### Films with (100) faces with a specified ionisation energy

This section searches 10 films with (100) faces for an ionisation energy of 8.01 eV within 0.20 eV, calculating one candidate after another with LDA in Quantum ESPRESSO. Before the calculations reported here, each structure was relaxed using r2SCAN. The table lists the band gap of each candidate as obtained in earlier calculations.

| candidate | crystal structure | film | band gap (eV) |
|---|---|---|---|
| Cd2TeSe(100) | Pmn2_1 | 8.9 Å | 1.22 |
| PbHBrO(100) | Pnma | 10.9 Å | 2.68 |
| SiGe(100) | Ama2 | 7.8 Å, H-capped | 1.07 |
| GaB2N3(100) | Imm2 | 8.2 Å | 2.05 |
| NaBF4(100) | Cmcm | 10.2 Å | 7.76 |
| Sc3InN4(100) | I4/mmm | 4.5 Å | 1.30 |
| SiC(100) | C2/m | 19.9 Å | 0.52 |
| SiO2(100) | rutile | 12.6 Å | 4.71 |
| HfO2(100) | Pca2_1 | 10.4 Å | 4.12 |
| CsCSN(100) | Pnma | 15.9 Å | 4.04 |

Earlier results for films with (100) faces show that those with a larger band gap mostly have a higher ionisation energy. This guides the choice of the next candidate.

The first run, on GaB2N3(100), yields 6.10 eV.

Since the value lies below the target, HfO2(100) is chosen for its larger band gap of 4.12 eV. It yields 7.41 eV.

A straight line through the last two results puts the target at a band gap of about 5.07 eV. Of the crystals left, SiO2(100) comes nearest, with 4.71 eV, and gives 8.80 eV.

The closest result, 7.41 eV, belongs to HfO2(100). According to the results and the rule that guided the search, the wanted crystal should have a band gap of at least 4.12 eV and at most 4.71 eV. Since no untried candidate lies in this range, the search ends here, after three runs.